Question: at which strain along [110] under uniaxial stress does the volume per atom of WO3 (P4/ncc) reach 13.36 Å³, within 0.05 Å³? Calculations with PBEsol in VASP 6.6.1 answer it. Runs are available only at -3, -1.5, 0, +1.5 and +3 %.

Run 1 at +1.5 % gives 13.89 Å³. The value is too high, and stretching a crystal usually gives it more volume. So -1.5 % comes next. It gives 13.33 Å³. That is close enough to 13.36 Å³. Search done after two runs.